Among 10 crystals that contain indium, which one reaches a transverse speed of sound of 1.599 km/s, within 0.070 km/s? Calculations with MACE-MPA-0 in MACE go through them one at a time. Earlier calculations already give the volume per atom of each candidate:

```
candidate          volume per atom (Å³)
Y3InO6 (Pc)                       14.06
Y2ScInO6 (R3)                     13.69
In3Rh2 (P-3m1)                    19.92
GaIn3BiAs3 (Amm2)                 30.91
Zr2InN3 (Immm)                    12.52
InAgPt6 (P4/mmm)                  16.29
ScInCu2O4 (P-3m1)                 13.73
Al2GaIn2P5 (Cm)                   22.99
YSc2InN4 (I-4m2)                  12.71
Na10In2Se3S5 (P1)                 25.37
```

Among crystals that contain indium, a larger volume per atom has mostly gone with a lower transverse speed of sound in earlier results. That is used here to pick candidates.

For the first candidate, YSc2InN4, the calculated transverse speed of sound is 4.653 km/s.

That is too high, so a crystal with a larger volume per atom is next: Na10In2Se3S5, whose volume per atom is 25.37 Å³. It gives 1.900 km/s.

Too high, so the next pick has a larger volume per atom. That is GaIn3BiAs3, at 30.91 Å³, and it comes out at 1.597 km/s.

This crystal meets the target, so the search is done.